The task is to find the biaxial strain in the (001) plane at which LaHg (CsCl type) has a density of 9.870 g/cm³. A deviation of 0.006 g/cm³ is allowed. Each run uses PBEsol in Quantum ESPRESSO. The calculations can be done only at -1.5, 0, +1.5 and +3 %.

We start at 0 %. The result is 9.942 g/cm³. So far the result is too high. Since stretching a crystal usually lowers its density, we move to +1.5 %. The result is 9.884 g/cm³.

The last step went the right way but not far enough. So we go further, to +3 %. It gives 9.868 g/cm³. The result agrees with 9.870 g/cm³ within the tolerance. The search ends after three runs. To hit exactly 9.870 g/cm³, the setting would be about +2.81 %. This follows from interpolation between the runs.